This record addresses the following question: at which biaxial strain in the (001) plane does the volume per atom of SiGe (zinc blende) reach 21.352 Å³, within 0.040 Å³? The answer is determined by calculations with PBEsol in Quantum ESPRESSO 7.5. Calculations are available only at the following settings: -1.5, -0.75, 0, +0.75 and +1.5 %.

The run at 0 %, the first of the series, gives 21.231 Å³. As stretching a crystal usually gives it more volume, and the value obtained so far was too low, the search continued with +0.75 %. The result was 21.428 Å³. The search ends without a match. Settings 0 % and +0.75 % are neighbours, and their results bracket 21.352 Å³, yet both fall outside the tolerance. Linear interpolation places the target at roughly +0.46 %. The nearest result is that of +0.75 %, namely 21.428 Å³.